Among 12 point defects in crystals that contain titanium, which one has a substitution energy of 7.17 eV, within 0.30 eV? I find out with LDA calculations in Quantum ESPRESSO, one crystal at a time. Before starting, I list the distance to the site's neighbours of the candidates, which earlier calculations have already provided.

```
candidate    crystal structure                                                               defect  mean distance to neighbours (Å)
TiAl3Mo3                    R3                                            V-doped, cell of 35 atoms                           2.6896
TiAl2                 I4_1/amd                                           Zn-doped, cell of 24 atoms                           2.7623
Ti4AlInC2                P-6m2                                           Si-doped, cell of 32 atoms                           2.9132
HfTiC2                    R-3m                                           Ag-doped, cell of 28 atoms                           2.2564
TiNiCu                    I4mm                                           Fe-doped, cell of 27 atoms                           2.5146
ZrTiPb2S2O4               I4mm                                           Br-doped, cell of 30 atoms                           2.6435
TiMnIn2O6                P-6m2                                           Pb-doped, cell of 30 atoms                           2.4869
TiNbPb2O6               P4/mmm                                           Bi-doped, cell of 40 atoms                           2.2040
Ti2Nb2CN3               I4/mmm                                            P-doped, cell of 32 atoms                           2.3399
HfTi3Si8                  C222                                            V-doped, cell of 24 atoms                           2.6337
TiAlRu2                Heusler                                           Cd-doped, cell of 32 atoms                           2.6663
Ti2SeS                    Pmm2  Br-doped, +1.2% biaxial strain in the (010) plane, cell of 32 atoms                           2.5488
```

I choose the candidates using a trend from earlier results: among point defects in crystals that contain titanium, the substitution energy is mostly lower where the distance to the site's neighbours is larger.

My first calculation is for Cd-doped TiAlRu2, which gives 2.88 eV. This is too low, so I take a crystal with a smaller distance to the site's neighbours next: P-doped Ti2Nb2CN3, whose distance to the site's neighbours is 2.3399 Å. It gives 3.60 eV. Too low. The next candidate should have a smaller distance to the site's neighbours, so I pick Bi-doped TiNbPb2O6 (2.2040 Å), which gives 7.86 eV. By a straight line through the two latest results, the target should lie at a distance to the site's neighbours near 2.2260 Å. The remaining crystal closest to this is Ag-doped HfTiC2 (2.2564 Å). Its result is 7.05 eV. It matches the target of 7.17 eV within the tolerance, so this is the crystal I was looking for.